At which pressure does the density of Ga6In2Se5S3 (P3m1) come to 5.031 g/cm³, within 0.010 g/cm³? Calculations with PET-OMat-S+D3(BJ) in UPET answer this. Results are available for 0, 0.5, 1 and 1.5 GPa, and nowhere in between.

Starting at 0 GPa gives a value of 4.820 g/cm³. The value so far is too low. Since pressure raises the density, the next run uses 1 GPa, which gives 4.968 g/cm³.

A straight line through the last two runs reaches the target at about 1.43 GPa. The nearest available setting is 1.5 GPa, which gives 5.031 g/cm³. That result is close enough to 5.031 g/cm³, and the search stops after three runs.